We search for the biaxial strain in the (010) plane that brings the density of LaScS3 (Pnma) to 4.27 g/cm³. The tolerance is 0.01 g/cm³. All runs use PBEsol in VASP. We can run at -2.25, -1.5, -0.75 and 0 %. No other settings are possible.

The search begins with a run at 0 %, which gives 4.23 g/cm³. The value so far is too low. We know that stretching a crystal usually lowers its density. This points to -0.75 % as the next setting. It gives 4.27 g/cm³. The tolerance is met, so the search ends. It took two runs in total.